A target substitution energy among zinc-doped crystals

One candidate at a time, the substitution energy of 11 zinc-doped crystals is calculated with r2SCAN in the unnamed plane-wave code until one comes to 1.394 eV within 0.100 eV.

The table sets out the distance to the site's neighbours of every candidate, as known from earlier calculations.

| candidate | crystal structure | defect | mean distance to neighbours (Å) |
|---|---|---|---|
| AlCu2BS4 | I-4 | Zn-doped, cell of 32 atoms | 2.3007 |
| La3Co4Sn13 | Pm-3n | Zn-doped, cell of 40 atoms | 3.2461 |
| CdSe | rock salt | Zn-doped, cell of 32 atoms | 2.8058 |
| GaInSe2 | – | Zn-doped, sheet, cell of 32 atoms | 2.4936 |
| BaMgAgGe2 | I-4m2 | Zn-doped, cell of 45 atoms | 2.7169 |
| GaAlN2 | Cm | Zn-doped, cell of 36 atoms | 1.9994 |
| Nb2GaC | P6_3/mmc | Zn-doped, cell of 32 atoms | 2.9868 |
| Si3N4 | P31c | Zn-doped, cell of 28 atoms | 1.9221 |
| Ta2Ni | I4/mcm | Zn-doped, cell of 24 atoms | 2.6282 |
| GaMo2C | P6_3/mmc | Zn-doped, cell of 32 atoms | 2.9087 |
| Al3Co | P4/mmm | Zn-doped, cell of 32 atoms | 2.6108 |

Among zinc-doped crystals, a larger distance to the site's neighbours has mostly gone with a lower substitution energy in earlier results. The choice follows this.

First comes Zn-doped Nb2GaC. Its substitution energy is 0.593 eV. Below target. Next is Zn-doped CdSe, whose distance to the site's neighbours is smaller, at 2.8058 Å. It returns 0.310 eV. Contrary to the rule of thumb, the result for Zn-doped CdSe moves away from the target, so the distance to the site's neighbours is only a rough guide. The search continues. As the value is below the target, Zn-doped Al3Co is chosen next for its smaller distance to the site's neighbours of 2.6108 Å. It yields 1.365 eV. That matches the target of 1.394 eV within the tolerance, so this is the crystal looked for, found after three runs.